The aim is to find the pressure at which the volume per atom of Ni3Pd (Cmmm) comes to 12.077 Å³, within 0.040 Å³, using PBE calculations in VASP 6.6.1. The accessible settings are limited to 0, 4, 8 and 16 GPa, and no intermediate values can be run.

The search starts at 0 GPa, which gives 12.350 Å³. Physically, pressure lowers the volume per atom. The value so far being too high, the next run uses 4 GPa and produces 12.086 Å³. This is within the tolerance of the target, and the search ends.